The aim is to find the biaxial strain in the (110) plane that brings the mean nearest-neighbour distance of SrCu2O2 (I4_1/amd) to 1.9757 Å within 0.0009 Å, using r2SCAN calculations performed in VASP. The available runs are restricted to the settings 0, +0.5, +1 and +1.5 %.

Starting at 0 %, the calculation returns 1.9638 Å. It is known that stretching a crystal usually moves its atoms apart. With the present value too low, the appropriate next setting is +1 %, and it gives 1.9731 Å. Drawing a straight line through the two most recent results gives about +1.28 % for the target. The run at +1.5 %, the nearest available setting, gives 1.9778 Å. Neither +1 % nor +1.5 %, which are neighbours among the available settings, gives a result within the tolerance, although the target of 1.9757 Å lies between them. The nearest is +1.5 % with 1.9778 Å. Interpolating linearly, the target would be reached at about +1.28 %.

The following table summarises every run in the order in which it was carried out.

| strain (%) | mean nearest-neighbour distance (Å) |
|---|---|
| 0 | 1.9638 |
| 1 | 1.9731 |
| 1.5 | 1.9778 |